Biaxial strain in the (001) plane as a control on the minimum direct gap of ScAl2GaN4 (Pm)

I sought the biaxial strain in the (001) plane at which the minimum direct gap of ScAl2GaN4 (Pm) comes to 3.241 eV with a tolerance of 0.009 eV, running PBE calculations in ABINIT at several settings. The available data are limited to the settings -1.6, -0.8, 0, +0.8 and +1.6 %.

The first run, at +0.8 %, gives 3.219 eV. That is too low, but from one point alone I cannot tell which direction raises it. I therefore tried −0.8 % and obtained 3.297 eV.

A straight line through the last two runs reaches the target at about +0.35 %. The nearest available setting is 0 %, and there I obtain 3.262 eV. The closest I can get is 0 %, which gives 3.262 eV. The target of 3.241 eV lies between the results for 0 % and +0.8 %, neighbouring settings with no other available setting between them, and neither is within the tolerance. Joining the two results by a straight line, I find the target at about +0.39 %.